**Selecting, from crystals of space group Pm-3m, a crystal of given bulk modulus**

Among 10 crystals of space group Pm-3m, one with a bulk modulus of 70.8 GPa within 8.0 GPa is sought. Candidates are calculated one after the other with GFN1-xTB using tblite 0.8.0. Values of the mean nearest-neighbour distance, obtained in earlier calculations, are available for all candidates and are given below.

| candidate | mean nearest-neighbour distance (Å) |
|---|---|
| CuAg3Br4 | 2.8816 |
| Ti4C3N | 2.1301 |
| Ag4Br3Cl | 2.8993 |
| B4PN3 | 1.9147 |
| ScGa3N4 | 2.1381 |
| V4C3N | 2.0529 |
| SiGe3C4 | 2.1679 |
| Cu4Br3Cl | 2.6727 |
| Ag4BrCl3 | 2.8282 |
| B4P3N | 2.1143 |

In selecting candidates, use is made of the observation, based on earlier results for crystals of space group Pm-3m, that a larger mean nearest-neighbour distance is mostly associated with a lower bulk modulus. The calculation for Ag4Br3Cl, taken first, gives 54.7 GPa. To raise the result, a candidate with a smaller mean nearest-neighbour distance is selected, namely CuAg3Br4 (2.8816 Å). It yields 58.3 GPa. This value is too low, so a crystal with a smaller mean nearest-neighbour distance is considered next: Ag4BrCl3, whose mean nearest-neighbour distance is 2.8282 Å. It gives 58.2 GPa. The result for Ag4BrCl3 moved away from the target, contrary to the rule of thumb, which shows that the mean nearest-neighbour distance is not the only factor. Since the result falls short of the target, the next candidate is chosen with a smaller mean nearest-neighbour distance. This is Cu4Br3Cl, with a mean nearest-neighbour distance of 2.6727 Å, and its calculation yields 70.7 GPa. As this value is within the tolerance of the target, the search is concluded, and this crystal is the one sought.